Among 9 crystals of four elements, we look for one whose formation energy comes to -0.62 eV/atom, allowing 0.09 eV/atom either way. We calculate the formation energy with PBEsol in VASP, one crystal at a time.

For each candidate, the mean atomic mass is already available. The table below lists it.

| candidate | mean atomic mass (u) |
|---|---|
| Hf2VWO8 (C222) | 59.98 |
| TaNb2AsP2 (Cm) | 83.94 |
| PdPt5SiGe2 (Amm2) | 139.46 |
| Sr2LaNbO6 (Fm-3m) | 50.30 |
| MgSc4P4O (P-43m) | 34.40 |
| Co3IrSi3Ge (R3) | 65.74 |
| InTlBrCl (P4mm) | 108.64 |
| In6Sb2AsP3 (P31m) | 91.69 |
| Y3AlCdS7 (P6_3) | 52.54 |

When we choose among the candidates, a pattern from earlier results helps. In crystals of four elements, those with a higher mean atomic mass mostly also have a higher formation energy. First we take TaNb2AsP2, for which the formation energy is -0.95 eV/atom. Too low. So the next pick has a higher mean atomic mass. InTlBrCl, with 108.64 u, gives -0.82 eV/atom. Since the value is too low, a crystal with a higher mean atomic mass is chosen next. This is PdPt5SiGe2, with 139.46 u, and it gives -0.53 eV/atom. This falls within the tolerance, so the search is complete after three runs, and this crystal is our answer.